At which pressure does the lattice parameter a of TiTaGaO6 (P4_2nm) come to 4.661 Å, to within 0.003 Å? Calculations with PBE in VASP are used to find out. Settings other than 0, 2.5, 5 and 7.5 GPa cannot be run.

The search starts at 7.5 GPa, with a result of 4.619 Å.

Given that the present value is too low and that pressure usually shortens the lattice parameters, the appropriate next setting is 5 GPa. It gives 4.639 Å.

A straight line through the last two points meets the target at about 2.3 GPa, so the next run is at 2.5 GPa, the nearest available setting. It gives 4.660 Å.

The deviation from the target is within the tolerance, which ends the search.